# Search over share of K replaced by Na for a target shear modulus of KH (rock salt)

At which share of K replaced by Na does the shear modulus of KH (rock salt) come to 13.42 GPa, within 0.40 GPa? I used PBEsol calculations in SIESTA 5.4.2 to find out. Only the settings 0, 25, 50, 75 and 100 % are open to calculation here.

My first run was at 0 %, and the result is 11.45 GPa. The first run was at an extreme setting and gave a value that was too low. Only settings on one side of it remain, so I continued with 25 %, which gives 12.55 GPa. A straight line through the two latest runs points to about 45 %. The nearest available setting is 50 %, where I obtained 13.67 GPa. I stopped here: 50 % gives 13.67 GPa, which meets the target.